For FeCo (Cmmm), the aim was to find the strain along [100] under uniaxial stress at which the mean nearest-neighbour distance came to 2.446 Å, to within 0.001 Å. This was done by calculations with MEAM, using LAMMPS 22 Jul 2025. No settings other than 0, +1.5, +3 and +4.5 % could be used for the runs.

Starting at +4.5 %, the calculation gave 2.452 Å. The current result was too high. As stretching a crystal usually moves its atoms apart, the setting was moved to +3 %, where the value came out at 2.449 Å. The last two runs, joined by a straight line, pointed to about +1.5 %. The next run was therefore made at +1.5 %, the nearest setting available, and gave 2.446 Å. The result was therefore close enough to the target of 2.446 Å, and no further runs were made.